## Finding the biaxial strain in the (001) plane that gives NiSi (Pnma) a chosen volume per atom

What biaxial strain in the (001) plane brings the volume per atom of NiSi (Pnma) to 12.016 Å³? We accept anything within 0.020 Å³ and find it with PBEsol calculations in SIESTA. The settings we can run are -1, 0, +1 and +2 %, and those are the only ones available to us.

The first run is at 0 %, and it gives 11.800 Å³. The result is too low. It helps to recall that stretching a crystal usually gives it more volume. Following that, we try +1 %, which gives 11.908 Å³. A straight line through the last two runs reaches the target at about +2.0 %. The nearest setting we can use is +2 %, and it gives 12.008 Å³. This is close enough to 12.016 Å³, and we can stop after three runs.